## Screening crystals that contain nitrogen by minimum direct gap

The aim is to find, among 11 crystals that contain nitrogen, one with a minimum direct gap of 0.70 eV, within 0.10 eV. Candidates are calculated one by one with AM05 in SIESTA. The crystal structures were relaxed beforehand with PBEsol.

For guidance, the mean atomic mass of each candidate is given here.

| candidate | structure | mean atomic mass (u) |
|---|---|---|
| GaAl3N4 | I-42m | 25.8 |
| ScAlInN3 | Imm2 | 38.1 |
| GaAl3N4 | P3m1 | 25.8 |
| Al2GaP2N | Imm2 | 33.3 |
| MgHfN2 | I4_1/amd | 57.7 |
| ZnGa6SiN8 | P-42m | 39.0 |
| ScAl2GaN4 | R-3m | 28.1 |
| Sc5GaN6 | P-6m2 | 31.5 |
| Y5GaN6 | P-6m2 | 49.9 |
| Ge3N4 | Fd-3m | 39.1 |
| MgGeN2 | Pna2_1 | 31.2 |

Earlier results for crystals that contain nitrogen show that a higher mean atomic mass mostly goes with a smaller minimum direct gap. This guides the choice.

1. First calculated is Sc5GaN6: 1.57 eV.
2. Too high, so the search moves to a higher mean atomic mass and takes ZnGa6SiN8 (39.0 u), which yields 1.83 eV.
3. Contrary to the rule, the result for ZnGa6SiN8 is further from the target. Other factors besides the mean atomic mass play a part, and the search proceeds. A higher mean atomic mass should lower the result, so Y5GaN6 (49.9 u) follows and gives 1.01 eV.
4. A straight line through the last two results puts the target at a mean atomic mass of about 54.0 u. Of the remaining candidates, MgHfN2 comes nearest, at 57.7 u, and gives 0.64 eV.

This is the crystal the search was looking for.